## Ionisation energy across films that contain sulfur and the search for a target value

The question here is which of 14 films that contain sulfur has an ionisation energy of 5.426 eV, within 0.080 eV. The ionisation energy is calculated with PBE in the unnamed plane-wave code, one candidate at a time. The table below lists the band gap for each candidate, taken from earlier calculations.

```
candidate          crystal structure    film  band gap (eV)
MgZn4S5(11-20)                   R3m   3.9 Å          3.018
Mg3HgSeS3(11-20)                P3m1   8.3 Å          2.021
Li2S(110)               antifluorite   6.1 Å          3.183
KBiS2(10-10)                    R-3m   4.8 Å          0.522
LaAgSO(100)                   P4/nmm  16.4 Å          1.117
Sc4Se2SO3(100)                    C2   4.4 Å          1.767
CdPbSeS(11-20)                   R3m   6.3 Å          1.655
ZnS(110)                 zinc blende  15.4 Å          2.230
Cd3Hg2SeS4(11-20)                R3m   6.4 Å          1.272
AgGaS2(110)                    I-42d  10.2 Å          1.572
CdS(10-10)                  wurtzite  14.6 Å          1.360
MgS2(11-20)                     R-3m  10.0 Å          1.019
Pb4TeSeS2(11-20)                 R3m   6.6 Å          0.725
CdPbTeS(11-20)                   R3m   4.3 Å          2.172
```

The choice was guided by earlier results for films that contain sulfur, where those with a larger band gap mostly had a higher ionisation energy.

I started with ZnS(110), which gave 6.073 eV. Since the result is above the target, I moved to a smaller band gap and took CdPbSeS(11-20) (1.655 eV), which gave 5.372 eV. Since that is close enough to 5.426 eV, this crystal is the one the search was meant to find, and the search ends after two runs.